The search ran over 9 crystals of space group Pm that contain nitrogen, looking for a band gap of 1.74 eV within 0.05 eV. Candidates were calculated one after another with LDA in SIESTA. Before any of this, the crystal structures had been relaxed with PBE. What we knew going in was the mean atomic mass of each candidate, shown below.

```
candidate,mean atomic mass (u)
AlGaPN,35.4
ScAlB2N4,18.7
V3B3N8,21.2
YAlB2N4,24.2
AlIn2AsN4,48.4
AlGaIn2N4,47.8
V3In3N8,43.5
B3As3N8,26.4
Al3InAs2N2,46.7
```

The choice was guided by earlier results for crystals of space group Pm that contain nitrogen, where those with a higher mean atomic mass mostly had a smaller band gap.

We started with B3As3N8, which gave 0.86 eV.

Since the result was below the target, we moved to a lower mean atomic mass and took ScAlB2N4 (18.7 u), which gave 1.77 eV.

That matched 1.74 eV, which made this the crystal we had been after.